Using rSCAN in VASP, we calculate the minimum direct gap of 10 crystals of space group R-3 one by one until a value of 4.500 eV, within 0.100 eV, is found. These calculations start from structures relaxed with PBE, not with the method used for the properties themselves.

The known values of the mean atomic mass for all candidates are collected in the table below.

```
candidate      mean atomic mass (u)
CaLi2Si2O6                       19
Li2HgSi2O6                       33
Ba6Na2BiSbO12                    63
Na2Ca6BiSbO12                    37
Li2NbSbO6                        32
Ba2CdB6O12                       31
MgCu2Si2O6                       28
Na2Sr6BiSbO12                    50
Li2MgSi2O6                       17
Na2Pb6BiSbO12                    82
```

We know from earlier results that, within crystals of space group R-3, a higher mean atomic mass usually comes with a smaller minimum direct gap, and we let this guide the choice.

For Li2HgSi2O6, the first candidate, the calculation yields 2.421 eV.

Too low. Following the rule of thumb, we move to a lower mean atomic mass and calculate Li2MgSi2O6 (17 u), which gives 4.458 eV.

The result agrees with the target within the tolerance, so the search ends with this crystal.